Finding the biaxial strain in the (11-20) plane that gives AlGaO3 (R32) a chosen band gap

For AlGaO3 (R32), the band gap is to be brought to 4.207 eV within 0.020 eV by choosing the biaxial strain in the (11-20) plane. Runs use PBEsol in ABINIT. Runs are possible only at -3.6, -2.4, -1.2 and 0 %.

First run at 0 %: the result is 3.948 eV. The first run used the setting at one end of the range, and its value was too low. Only settings on one side remain, so -2.4 % is next. It gives 4.206 eV. This is close enough, and the search ends.